The aim is the biaxial strain in the (10-10) plane that brings the mean nearest-neighbour distance of AlGa2As3 (P3m1) to 2.4647 Å, within 0.0020 Å. Calculations with PBE in GPAW 26.7.0 answer this. Calculations are available only at -2.4, -1.6, -0.8 and 0 %.

Starting at 0 %, the result is 2.4897 Å. The result is too high. It is known that stretching a crystal usually moves its atoms apart, which points to -1.6 %. The run at -1.6 % gives 2.4647 Å. This lies within tolerance, so the search stops after two runs.